The search determines the strain along [0001] under uniaxial stress at which the maximum zone-centre phonon frequency without LO shift of HfTiB4 (P6/mmm) reaches 880.9 cm⁻¹ to within 1.0 cm⁻¹, using PBEsol calculations in VASP. Values exist only at 0, +1.2, +2.4 and +3.6 %, with no intermediate settings.

At +3.6 % the result is 886.0 cm⁻¹. With the first run at the end of the range already too high, the remaining candidates lie on one side. Of these, +1.2 % comes next and gives 874.1 cm⁻¹. A straight line through the last two runs reaches the target at about +2.6 %, and the nearest available setting, +2.4 %, gives 880.6 cm⁻¹. As this lies within the tolerance, no further runs are needed. The search took three runs.

The following table lists all runs in chronological order.

```
strain (%)  max. phonon at Γ, no LO shift (cm⁻¹)
3.6                                        886.0
1.2                                        874.1
2.4                                        880.6
```